What we want is the biaxial strain in the (001) plane at which BAs (zinc blende) has a density of 5.348 g/cm³, give or take 0.020 g/cm³. To find it, we run PBE+D3(BJ) calculations in CP2K. Our options for the calculation are -3, -1.5, 0, +1.5 and +3 %. Any answer has to be one of these.

At 0 %, the first calculation comes out at 5.228 g/cm³. So far the result is too low. We know that stretching a crystal usually lowers its density. That points us to −3 %, which comes out at 5.477 g/cm³. From a linear estimate based on the last two runs, the target should be near −1.4 %, so the next run is at −1.5 %, the nearest available, giving 5.350 g/cm³. So we are within the tolerance of the target and can stop here.

Here are all the runs from above, listed in the order they were done.

```
strain (%)  density (g/cm³)
0                     5.228
−3                    5.477
−1.5                  5.350
```